## Target minimum optical phonon frequency among crystals of space group Cm

The search covers 10 crystals of space group Cm. Minimum optical phonon frequency is calculated successively with SevenNet-0 in SevenNet 0.13.0 until a value within 2.0 cm⁻¹ of 86.8 cm⁻¹ is found. The table lists the bulk modulus of every candidate, taken from earlier calculations.

| candidate | bulk modulus (GPa) |
|---|---|
| Sc3FeBC3 | 153.8 |
| Hf2Sn2SeS7 | 34.5 |
| ScAlGaInS6 | 58.4 |
| MgSn4Se2S3 | 44.6 |
| Al3SbAs2 | 60.3 |
| MgZn2CdO4 | 116.0 |
| Ge11C | 52.1 |
| Ga6SbAsP4 | 66.6 |
| CaMg2CdTe4 | 35.1 |
| YAl3In2N6 | 147.5 |

For crystals of space group Cm, earlier results indicate that the minimum optical phonon frequency is mostly higher where the bulk modulus is higher. Candidates are selected accordingly. First calculated: Ga6SbAsP4, with a minimum optical phonon frequency of 50.5 cm⁻¹. The value is too low. MgZn2CdO4, whose bulk modulus is higher at 116.0 GPa, is calculated next and gives 73.8 cm⁻¹. Fitting a straight line to the last two points gives a bulk modulus of about 143.6 GPa. YAl3In2N6, at 147.5 GPa, is the nearest match left. It yields 86.0 cm⁻¹. This crystal fits the search, which ends after three runs.